Which of 10 crystals that contain aluminium has a minimum direct gap of 1.6 eV, within 0.1 eV? The minimum direct gap is calculated with PBE+D2 in Quantum ESPRESSO, one candidate at a time. The geometries used here were relaxed with PBE+D3(BJ) first. Already known for all candidates is the mean atomic mass, listed here:

| candidate | structure | mean atomic mass (u) |
|---|---|---|
| AlCuBr2Cl2 | Cm | 54 |
| AlCuCl2F2 | P4mm | 33 |
| AlB3N4 | P-6m2 | 14 |
| Al2SeS | P2_1/m | 41 |
| AlB3N4 | Imm2 | 14 |
| AlClO | Pmmn | 26 |
| AlBN2 | P-6m2 | 16 |
| Al4Se3S | P3m1 | 47 |
| AlBPN | P-6m2 | 21 |
| GaAlN2 | P-6m2 | 31 |

The choice is guided by earlier results. For crystals that contain aluminium, a higher mean atomic mass mostly means a smaller minimum direct gap.

First comes AlB3N4 (Imm2). The calculated minimum direct gap is 2.8 eV.

The result is above the target, so we pick a crystal with a higher mean atomic mass. This is AlClO, with 26 u. It yields 6.0 eV.

Contrary to the rule of thumb, AlClO moved the result away from the target. The mean atomic mass does not account for everything. More candidates follow. Since the result is too high, the next choice is AlCuBr2Cl2, with a higher mean atomic mass of 54 u. The calculation gives 1.6 eV.

This is within the tolerance. The search is complete.